This part concerns In3Pd8Sn (P-6m2). Using PBE calculations in VASP, I search for the pressure at which its volume per atom is 16.690 Å³, give or take 0.060 Å³. I can only run calculations at the following settings: 0, 4, 8 and 12 GPa.

My first calculation was at 0 GPa. The result is 17.182 Å³. The value so far was too high. Since pressure lowers the volume per atom, I moved to 4 GPa, on the side this points to, and obtained 16.707 Å³. That is close enough to the target of 16.690 Å³, and the search ends here.